### PbO2 (Pbcn): setting the ionisation energy by way of the thickness of a film with (010) faces

For PbO2 (Pbcn), where does the ionisation energy hit 7.121 eV, to within 0.004 eV, as we vary the thickness of a film with (010) faces? We find out with GAM in VASP 6.6.1. The crystal structures were relaxed beforehand with r2SCAN, and these calculations start from those structures. What we have to work with is a fixed set of settings, namely 5.9, 8.9, 11.9 and 14.8 Å.

We start at 5.9 Å, which gives 7.188 eV. The first run lay at the limit of the available settings, and its value is too high. Of the settings left, 8.9 Å is taken next. The result is 7.123 eV. That result is within the tolerance, and the search ends.